Setting the biaxial strain in the (11-20) plane to reach a chosen band gap in Se (P3_221)

The task is to set the biaxial strain in the (11-20) plane so that the band gap of Se (P3_221) is 0.390 eV, give or take 0.020 eV. We use PBE+D3(BJ) calculations in VASP. The runs are limited to 0, +1.2, +2.4 and +3.6 %.

The first run is at +3.6 %. It gives 0.191 eV. The search started at one end of the range, and the result was too low. That leaves only the settings on one side. I chose +2.4 % for the next run. The result was 0.261 eV. We draw a straight line through the last two results. It meets the target at about +0.2 %. So we run at 0 %, the closest available setting, and get 0.447 eV. From the last two runs, a straight line puts the target near +0.7 %. We use +1.2 %, which is nearest. This gives 0.355 eV. The search ends without a match. The target is 0.390 eV. The results for 0 % and +1.2 % lie on either side of it, but neither is close enough. The best is +1.2 %, which gave 0.355 eV. Linear interpolation puts the target at about +0.7 %.

All the runs described above are listed here in order.

```
strain (%)  band gap (eV)
3.6                 0.191
2.4                 0.261
0                   0.447
1.2                 0.355
```